**Control of volume per atom in Nb8C5N (Cmmm) by biaxial strain in the (010) plane**

The aim is to find the biaxial strain in the (010) plane that brings the volume per atom of Nb8C5N (Cmmm) to 12.003 Å³ with a tolerance of 0.010 Å³. Calculations are carried out at the LDA level in VASP. The settings considered here are limited to -1.5, -1, -0.5 and 0 %.

The first calculation, at -1.5 %, gives 11.835 Å³. The present value is too low. Because stretching a crystal usually gives it more volume, the appropriate next setting is -0.5 %, and this yields 12.008 Å³. The result agrees with 12.003 Å³ to within the tolerance, so the search ends here, after two runs in total.